Which of the crystals of space group C2/m has the wanted minimum direct gap

We search 12 crystals of space group C2/m for a minimum direct gap of 0.7 eV, allowing 0.1 eV. The candidates are calculated one after another with r2SCAN, using GPAW.

We begin from earlier calculations, which give the following formation energy for the candidates.

<table>
<tr><th>candidate</th><th>formation energy (eV/atom)</th></tr>
<tr><td>YSc4N5</td><td>-2.113</td></tr>
<tr><td>Pb4TeSe2S</td><td>-0.614</td></tr>
<tr><td>TiSiO4</td><td>-2.927</td></tr>
<tr><td>LaCO</td><td>-2.159</td></tr>
<tr><td>ScInCu2O4</td><td>-1.930</td></tr>
<tr><td>ZrPtSn2Se8</td><td>-0.668</td></tr>
<tr><td>Sc5AlN6</td><td>-2.001</td></tr>
<tr><td>Ca2HgC3N6</td><td>-0.548</td></tr>
<tr><td>Ge3SnTe2Se2</td><td>-0.117</td></tr>
<tr><td>ScInN2</td><td>-1.010</td></tr>
<tr><td>ZrTiSe4</td><td>-1.260</td></tr>
<tr><td>Al2Sn2O7</td><td>-2.179</td></tr>
</table>

In crystals of space group C2/m, as earlier results show, the minimum direct gap is mostly smaller where the formation energy is higher. This points to which candidate to take.

First, ScInCu2O4 is calculated. The result is 1.6 eV. The result is above the target. We therefore turn to a crystal with a higher formation energy, namely ZrTiSe4 (-1.260 eV/atom), and obtain 0.7 eV. The search is therefore complete after two runs, and this crystal is the answer.